The question was which of 9 crystals that contain silicon had an effective electron mass of 0.17 mₑ, within 0.02 mₑ. It was answered by PBEsol calculations in VASP 6.6.1, one candidate after another.

Earlier calculations had already given the band gap for every candidate, as shown in the following table.

| candidate | structure | band gap (eV) |
|---|---|---|
| Mg3ZnSi2Ge2N8 | P1 | 3.1 |
| YAlSi2O7 | C2 | 4.8 |
| SiCO4 | P2_1 | 6.3 |
| SiCO4 | P6_3mc | 5.8 |
| SrCaSi | Pnma | 0.3 |
| ZrSiO4 | F-43m | 5.0 |
| ZrSiO4 | Fmmm | 4.2 |
| SnSiO4 | P6_3 | 3.0 |
| HfZn4SiO8 | I-4 | 2.4 |

Earlier results for crystals that contain silicon showed that those with a larger band gap mostly had a larger effective electron mass. This guided the choice of candidates. The search started from SiCO4 (P6_3mc), which gave 0.64 mₑ. To bring the value down, a smaller band gap was needed. SnSiO4, with a band gap of 3.0 eV, came next and gave 0.58 mₑ. The result was above the target, and the next candidate was chosen with a smaller band gap. This was SrCaSi (0.3 eV), which gave 0.18 mₑ. This crystal met the target of 0.17 mₑ and was therefore the one sought.